This section determines the biaxial strain in the (001) plane at which NbAlCoRu (P4mm) attains a maximum zone-centre phonon frequency without LO shift of 379 cm⁻¹, within 1 cm⁻¹, using PBEsol calculations carried out in VASP 6.6.1. Calculations are available at -2.4, -1.6, -0.8 and 0 % and at no other settings.

At 0 %, the starting point, the result is 381 cm⁻¹. Too high a value from the first run, made at the end of the available range, leaves only one direction open. The next run therefore uses -1.6 % and gives 374 cm⁻¹.

According to a straight line through the two most recent results, the target lies at about -0.46 %. Since the nearest setting available is -0.8 %, the next run is made there and gives 378 cm⁻¹. Here the result agrees with the target of 379 cm⁻¹ to within the tolerance, and the search closes after three runs.